Among 8 crystals of three elements, I searched for one whose band gap is 1.77 eV to within 0.10 eV. Each candidate was calculated separately with HSE06 in the unnamed code. All structures used here had first been relaxed with PBE. The table below lists the mean atomic mass of each candidate, which was already known.

```json
[
  {"candidate": "AlIn2N3", "structure": "P6_3mc", "mean atomic mass (u)": 49.8},
  {"candidate": "YTaO4", "structure": "P-4m2", "mean atomic mass (u)": 55.6},
  {"candidate": "LaCuO2", "structure": "R-3m", "mean atomic mass (u)": 58.6},
  {"candidate": "MgZn3O4", "structure": "R-3m", "mean atomic mass (u)": 35.6},
  {"candidate": "HfTiO4", "structure": "Cm", "mean atomic mass (u)": 48.4},
  {"candidate": "InCuO2", "structure": "Pna2_1", "mean atomic mass (u)": 52.6},
  {"candidate": "Mg2SnO4", "structure": "Pbam", "mean atomic mass (u)": 33.0},
  {"candidate": "KFeTe2", "structure": "C2/c", "mean atomic mass (u)": 87.5}
]
```

Earlier results for crystals of three elements link the two properties: a higher mean atomic mass mostly means a smaller band gap. I pick the candidate accordingly.

I began with HfTiO4, whose band gap I calculated as 4.70 eV. To bring the value down, I picked KFeTe2, with a higher mean atomic mass (87.5 u), and got 1.25 eV. Since the value falls short of the target, I took LaCuO2, whose mean atomic mass is lower at 58.6 u. The result was 3.91 eV. The search closes without a match. Judging by the guiding rule and what I have computed so far, the mean atomic mass of the wanted crystal should be between 58.6 u and 87.5 u. Among the candidates I have not yet tried, none lies in this window. The nearest value I obtained was KFeTe2's, at 1.25 eV.